## Finding the biaxial strain in the (001) plane that gives SrHfO3 (I4/mcm) a set volume per atom

For SrHfO3 (I4/mcm), the biaxial strain in the (001) plane that gives a volume per atom of 13.54 Å³, within 0.02 Å³, is sought with MACE-MPA-0+D3(BJ) calculations in MACE. Only the settings -2.25, -1.5, -0.75 and 0 % are available for runs.

Starting at 0 % gives 13.70 Å³. So far the result is too high, and stretching a crystal usually gives it more volume. The search therefore moves to -1.5 %: 13.40 Å³. A linear estimate from the last two runs puts the target near -0.80 %. The closest setting, -0.75 %, yields 13.55 Å³. That is close enough to 13.54 Å³, within tolerance, so no further run is made.